Which of 11 crystals that contain tantalum has a band gap of 2.9 eV, within 0.1 eV? We calculate band gap for one candidate at a time, at the PBEsol level with Quantum ESPRESSO. Before the present calculations, each structure was relaxed with PBE. Below, the candidates are listed with their known mean atomic mass.

```
candidate    structure  mean atomic mass (u)
TaSbO5            C2/m                    55
TiTa           WC type                   114
Ta5WN6           P-31m                    98
TaO2            rutile                    71
Ta2N             P-31m                   125
Ba2YTaO6         Fm-3m                    64
Li2TaAsO6           R3                    37
TaNbSbAsO10       Amm2                    45
ScTaO4           P-4m2                    48
NaLiTaNbO6          R3                    40
HfTaN2          P4/nmm                    97
```

The choice of candidates relies on a trend from earlier results for crystals that contain tantalum: a higher mean atomic mass mostly goes with a smaller band gap.

For TaSbO5, the first candidate, the calculated band gap is 1.7 eV.

Next is Li2TaAsO6, whose mean atomic mass of 37 u is lower. Its result is 2.9 eV.

With this, the crystal sought is found after two runs.